Which of these 16 crystals that contain titanium has an elastic constant C33 of 535 GPa, within 10 GPa? We calculate the elastic constant C33 with PET-OMAD-S in UPET, one candidate at a time.

From earlier calculations we already know the formation energy of every candidate. These values are collected in the following table.

```
candidate,formation energy (eV/atom)
Ti2CuRu (P4/mmm),-0.369
Ti2Nb2CN3 (P4mm),-1.413
TiNb2Ru3 (P4/mmm),-0.369
Ti2PN (R-3m),-1.477
HfTiB2 (R-3m),-0.362
TiAgIr2 (P4/mmm),-0.312
HfTi2SiC4 (P3m1),-0.121
HfTiN2 (R3m),-1.564
Ti2Pt2SiGe (P-4m2),-0.941
Ca2TiGeAs4 (I-4),-0.572
Hf2TiNb2N5 (I4mm),-1.645
ScTiCN (R3m),-1.388
TiGa3 (I4/mmm),-0.431
HfTiNb2C2N2 (P3m1),-1.167
TiTaAl2 (I4/mmm),-0.335
HfTi2CN2 (P3m1),-1.631
```

Among crystals that contain titanium, a higher formation energy has mostly gone with a lower elastic constant C33 in earlier results. This tells us where to look first.

Our first calculation is for Ti2CuRu, with a result of 193 GPa. To bring the result up, we pick a crystal with a lower formation energy, namely HfTi2CN2 at −1.631 eV/atom. The calculation gives 433 GPa. Too low. We therefore choose Hf2TiNb2N5, with a lower formation energy of −1.645 eV/atom, and obtain 531 GPa. Hf2TiNb2N5 meets the target with 531 GPa, after three runs.